Which of 12 crystals that contain calcium has a density of 7.6 g/cm³, within 0.2 g/cm³? The density is calculated with PET-MAD-S 1.6 in UPET, one candidate at a time.

For all candidates, the mean atomic mass is known in advance. It is given below.

| candidate | structure | mean atomic mass (u) |
|---|---|---|
| Ca2WN2 | C2/m | 58.4 |
| CaAu3 | I4/mmm | 157.7 |
| CaZn5 | P6/mmm | 61.2 |
| CaLiTl2 | F-43m | 113.9 |
| CaTiMoO6 | P312 | 31.1 |
| Na2CaZnF6 | P4/mmm | 26.5 |
| CaMg2Pb | P4/mmm | 74.0 |
| Ca3PCl3 | Pm-3m | 36.8 |
| CaHgF3 | R3c | 59.5 |
| Ca4Al6O13 | I-43m | 23.1 |
| CaAu2Si2 | I4/mmm | 98.0 |
| Ca3Pb | Cu3Au type | 81.9 |

In earlier results for crystals that contain calcium, the mean atomic mass and the density mostly rise together. A higher mean atomic mass thus points to a higher density. This guides the choice.

First comes CaZn5. Its result is 6.0 g/cm³. This is too low. So a crystal with a higher mean atomic mass is next: Ca3Pb, with a mean atomic mass of 81.9 u. It gives 4.2 g/cm³. The result for Ca3Pb moved away from the target. This goes against the rule of thumb. So the mean atomic mass is not all that counts. The search goes on. Since the result is too low, CaLiTl2 comes next. Its mean atomic mass of 113.9 u is higher. The calculation gives 7.5 g/cm³. This meets the target of 7.6 g/cm³, so the search ends here.